Using VASP 6.6.1 with PBEsol, I determine at which share of Mg replaced by Cd the lattice parameter a of Mg3Zn5O8 (Pm) is 5.6711 Å, to within 0.0100 Å. The set of settings I can compute is fixed to 0, 33.3, 66.7 and 100 %, and no other setting can be checked.

I start at 0 %. The result is 5.5813 Å. 33.3 % is my second choice: the first run sat at one end of the available settings and returned a value that was too low, so the remaining options all lie on one side. The run with 33.3 % gives 5.6670 Å. That meets the target of 5.6711 Å within the tolerance, and the search ends after two runs.